The target is an effective hole mass of 0.562 mₑ within 0.030 mₑ. Candidates are 9 crystals of space group P3m1 that contain sulfur, calculated successively with r2SCAN in VASP. Before these calculations, each structure was relaxed with r2SCAN+D3(BJ).

Previously calculated band gaps of the candidates are given below.

| candidate | band gap (eV) |
|---|---|
| TiSn2SeS5 | 0.439 |
| ZrSn2SeS5 | 1.000 |
| ZrSeS | 0.919 |
| ZrTiSe2S2 | 0.323 |
| PtSnS4 | 1.152 |
| Hf2Se3S | 0.790 |
| HfSn2SeS5 | 1.075 |
| GaIn3Te2S2 | 0.872 |
| Mo4TeSe4S3 | 0.415 |

For crystals of space group P3m1 that contain sulfur, earlier results link a larger band gap mostly to a larger effective hole mass. This guides the selection.

ZrSeS is tried first, with an effective hole mass of 0.402 mₑ.

Since the value lies below the target, we turn to HfSn2SeS5, whose band gap is larger at 1.075 eV. It gives 0.583 mₑ.

This crystal fulfils the requirement, and the search is complete after two runs.